Which of 11 crystals that contain lanthanum has a density of states near the Fermi level of 0.71 states/eV per atom, within 0.02 states/eV per atom? We calculate the density of states near the Fermi level one candidate at a time with PBEsol in Quantum ESPRESSO.

From earlier calculations, the volume per atom of every candidate is already known:

| candidate | structure | volume per atom (Å³) |
|---|---|---|
| La6ZnAlC2 | P4/mmm | 26.9 |
| LaCo2Si | R-3m | 16.7 |
| NaLaTi2Se6 | P4/mmm | 24.0 |
| LaPd2Si | R-3m | 19.6 |
| LaYTi2O6 | Fm-3m | 11.6 |
| LaPt | Cmcm | 24.3 |
| LiLaGeP2 | Pmmm | 18.8 |
| La2CoCuSb4 | P-4m2 | 23.7 |
| LaIr3B2 | P6/mmm | 13.6 |
| LaMg2 | cubic Laves | 27.3 |
| LaIrGe | I4_1md | 22.1 |

For crystals that contain lanthanum, earlier results mostly pair a larger volume per atom with a higher density of states near the Fermi level. Candidates are picked with this in mind.

The first candidate is LaPd2Si, with a density of states near the Fermi level of 0.53 states/eV per atom. Since the result falls short, the next pick has a larger volume per atom: NaLaTi2Se6 at 24.0 Å³, yielding 0.35 states/eV per atom. Contrary to the rule of thumb, NaLaTi2Se6 moved further from the target. Volume per atom alone does not decide the outcome, and we carry on. With the result too low, we turn to LaMg2, which has a larger volume per atom (27.3 Å³). Result: 0.93 states/eV per atom. The linear estimate from the last two results is a volume per atom of about 26.0 Å³. La6ZnAlC2, with 26.9 Å³, is nearest among those left and gives 1.05 states/eV per atom. With La6ZnAlC2, the value moved away from the target despite the rule of thumb. Since volume per atom does not settle it alone, the search continues. With the result too high, we turn to LaPt, which has a smaller volume per atom (24.3 Å³). Result: 0.70 states/eV per atom. This crystal is the one sought, so the search ends after five runs.